This search covers 10 crystals of four elements. The goal is an effective hole mass of 2.905 mₑ, within 0.100 mₑ. Candidates are calculated one at a time with AM05 in Quantum ESPRESSO. The structures used here come from an earlier relaxation with PBEsol. The minimum direct gap of each candidate was calculated earlier. The next table gives these values.

```
candidate  structure  minimum direct gap (eV)
ZrHfSe2O2       Pmm2                      0.7
ZrTiPb2O6       P4mm                      2.1
AlInAsP          R3m                      0.8
ScAl2GaN4      P-42m                      3.3
GaBSO2          Ima2                      2.2
YAl2GaN4       P-42m                      2.5
YAl2InO6         R32                      2.3
Al2GaInN4      P-42m                      1.9
CaZnCdSe3       P3m1                      1.0
ZnBeCdSe3       P3m1                      1.1
```

The choice is guided by earlier results for crystals of four elements. In those, the minimum direct gap and the effective hole mass mostly increase together. A larger minimum direct gap therefore points to a larger effective hole mass. We begin with YAl2InO6, which gives 0.747 mₑ. Too low. We move to a larger minimum direct gap and choose ScAl2GaN4 (3.3 eV). The result is 2.848 mₑ. The value agrees with 2.905 mₑ within the tolerance. So this crystal is the one we wanted.